Using PBE in Quantum ESPRESSO 7.5, we calculate the electron affinity of 12 films that contain fluorine one at a time until one reaches 2.532 eV, within 0.100 eV. Earlier calculations give the band gap of each candidate, as listed in the following table.

\begin{tabular}{lrrr}
\hline
candidate & crystal structure & film & band gap (eV) \\
\hline
Si4F(111) & – & 13 Å, H-capped, F at the surface & 0.849 \\
K2PtF6(10-10) & P-3m1 & 5.1 Å & 2.416 \\
CdF2(110) & fluorite & 5.8 Å & 2.630 \\
SrPbF4(11-20) & R-3m & 4.2 Å & 5.191 \\
Cd3H2F4(111) & – & 10 Å, H at the surface & 2.184 \\
Na2ClF(110) & P4/mmm & 5.3 Å & 5.101 \\
CsSbF6(11-20) & R-3 & 8.2 Å & 5.165 \\
ZnF2(001) & rutile & 4.8 Å & 3.884 \\
NaBiF4(11-20) & R-3m & 4.1 Å & 4.379 \\
SrCa2Br2F4(110) & – & 10 Å, Br at the surface & 4.311 \\
CaF2(111) & fluorite & 15.9 Å & 6.658 \\
Al4N3F3(100) & C2 & 4.1 Å & 0.406 \\
\hline
\end{tabular}

Among films that contain fluorine, a larger band gap has mostly gone together with a smaller electron affinity in earlier results, and the search makes use of this. The search starts with SrCa2Br2F4(110), whose electron affinity is found to be 3.246 eV. Being above the target, this result leads us to SrPbF4(11-20), which has a larger band gap of 5.191 eV. The calculation returns 1.558 eV. A linear estimate from the last two results suggests a band gap near 4.683 eV. The closest remaining candidate is NaBiF4(11-20), with 4.379 eV, which yields 2.495 eV. This crystal is therefore the one being looked for, and the search stops.